This memo reports a search for the pressure at which LiInTl2Cl6 (P-3m1) has a lattice parameter a of 6.67 Å, to within 0.03 Å. All runs use PBE in GPAW 26.7.0. Runs are available only at 0, 2, 4 and 6 GPa.

First, at 0 GPa: 7.20 Å. Current result: too high. It is known that pressure usually shortens the lattice parameters. That points to 4 GPa, which gives 6.78 Å. Since the last step moved toward the target without reaching it, the next run is at 6 GPa. Result: 6.68 Å. The result meets the target (6.67 Å) within tolerance. Search complete.